The candidates are 11 films that contain oxygen, and the target is an ionisation energy of 4.441 eV, within 0.100 eV. Calculations with LDA in GPAW treat them one at a time.

Values of the band gap, known from earlier calculations, are given for each candidate in the table below.

\begin{tabular}{lrrr}
\hline
candidate & crystal structure & film & band gap (eV) \\
\hline
MgCdO2(001) & – & 8 Å, Cd at the surface & 0.19 \\
YClO(101) & P4/nmm & 6.6 Å & 4.31 \\
Na4Br2O(001) & I4/mmm & 14.5 Å & 2.16 \\
SrTiO3(100) & I4/mcm & 5.4 Å & 3.24 \\
CaHfO2F2(11-20) & R3m & 3.7 Å & 4.66 \\
MgZn2CdO4(11-20) & P3m1 & 8.2 Å & 1.30 \\
Ag6SeO2(111) & – & 8 Å, Se at the surface & 0.96 \\
MgO(001) & rock salt & 12.5 Å & 3.81 \\
MgSiO3(001) & Pnma & 9.5 Å & 3.60 \\
TiO2(100) & Pbcn & 6.8 Å & 2.57 \\
CdO(110) & zinc blende & 10.6 Å & 0.36 \\
\hline
\end{tabular}

Among films that contain oxygen, a larger band gap mostly goes with a higher ionisation energy, according to earlier results. The search uses this trend to pick the next candidate.

Calculation starts with CaHfO2F2(11-20), whose ionisation energy comes out at 6.519 eV.

This is too high, so a crystal with a smaller band gap is next: Na4Br2O(001), with 2.16 eV. It gives 4.504 eV.

This crystal meets the target of 4.441 eV, so the search ends after two runs.